This section searches for the biaxial strain in the (100) plane that gives FeNiPdPt (Pmmm) a density of 12.474 g/cm³, with a tolerance of 0.040 g/cm³. All runs use PET-OMat-S, as implemented in UPET 0.3.1. The available settings are limited to -2.4, -1.2, 0, +1.2 and +2.4 %.

A first calculation at 0 % gives 12.710 g/cm³. Given that stretching a crystal usually lowers its density and that the present value is too high, the next run uses +1.2 %. Its result is 12.593 g/cm³.

A linear estimate from the last two runs places the target near +2.4 %. The closest setting that can be run is +2.4 %, and it gives 12.494 g/cm³. With this result inside the tolerance, the search is complete after three runs.